Which of the crystals of space group R-3m that contain selenium has the wanted maximum zone-centre phonon frequency without LO shift

Among 10 crystals of space group R-3m that contain selenium, we looked for one with a maximum zone-centre phonon frequency without LO shift of 192.5 cm⁻¹, within 7.0 cm⁻¹. The maximum zone-centre phonon frequency without LO shift was calculated with PBEsol in the unnamed code, candidate by candidate.

We started from earlier results. The table gives the mean nearest-neighbour distance for each candidate.

| candidate | mean nearest-neighbour distance (Å) |
|---|---|
| ScTlSe2 | 2.8319 |
| Ge8Te4SeS3 | 2.7758 |
| KInSe2 | 2.8990 |
| LiSbSe2 | 2.7978 |
| GeSnSe2 | 2.8445 |
| ZnPbSe2 | 2.7667 |
| NaAsSe2 | 2.7676 |
| Sc2SeS | 2.5878 |
| GeBi2Te2Se2 | 2.9212 |
| Sc2PSe | 2.6253 |

For crystals of space group R-3m that contain selenium, earlier data linked mean nearest-neighbour distance and maximum zone-centre phonon frequency without LO shift. A larger mean nearest-neighbour distance mostly came with a lower maximum zone-centre phonon frequency without LO shift. That guided which candidate we tried.

The search began with ScTlSe2, which gave 264.4 cm⁻¹. Too high. The next candidate needed a larger mean nearest-neighbour distance. KInSe2 had 2.8990 Å and gave 188.8 cm⁻¹. This was the crystal we were looking for. The search stopped.